### Screening crystals that contain palladium by formation energy

Among 9 crystals that contain palladium, the aim was to find one whose formation energy is -0.2356 eV/atom, give or take 0.0100 eV/atom. Each candidate was calculated in turn with PBEsol, using VASP.

From earlier calculations, the volume per atom of each candidate is as follows:

| candidate | volume per atom (Å³) |
|---|---|
| La9Pd4Pt2 (P1) | 26.7 |
| MnPdSi (P-62m) | 13.2 |
| Pd4Te5Se3 (P3m1) | 22.1 |
| PdSeS (Pca2_1) | 19.8 |
| Pd5Pt3W4 (C2) | 14.7 |
| PdSi2 (fluorite) | 15.9 |
| CuPd2Sn (P2_1/m) | 15.1 |
| Mn2Ni3Pd2Pt (Pmm2) | 12.6 |
| Fe3Pd (C2/m) | 12.3 |

Within crystals that contain palladium, earlier results point to a lower formation energy for those with a larger volume per atom in most cases, so I used that as a guide. I started with Mn2Ni3Pd2Pt, which came out at -0.1510 eV/atom. Being above the target, this pointed towards a larger volume per atom, so I took Pd5Pt3W4 next, with a volume per atom of 14.7 Å³, and got -0.2342 eV/atom. This crystal fits the target, so no further candidates needed checking.